In this example we search 9 crystals that contain beryllium for one with a refractive index of 2.133, within 0.040. Each candidate's refractive index is calculated in turn with PBE in VASP 6.6.1.

Here is the band gap of each candidate, as found in earlier calculations.

| candidate | band gap (eV) |
|---|---|
| BeSiN2 (I-42d) | 3.6 |
| KBe2BO3F2 (R32) | 6.0 |
| Zn2BeTeS2 (Imm2) | 1.3 |
| ZnBeO2 (Cm) | 2.6 |
| LuBe2N2Cl (P-6m2) | 1.0 |
| CsBe2BO3F2 (R32) | 5.9 |
| LiBeBi (P6_3/mmc) | 0.8 |
| ZnBe5O6 (P31m) | 4.9 |
| MgBe3O4 (Cm) | 5.5 |

For crystals that contain beryllium, earlier results suggest that the refractive index is mostly lower where the band gap is larger. This is our guide in choosing the next candidate.

We start with ZnBe5O6, whose refractive index comes out as 1.825. Since the value is too low, we look for a smaller band gap. BeSiN2 has 3.6 eV, and its result is 2.139. This lies within the tolerance, so we have found our crystal after two runs.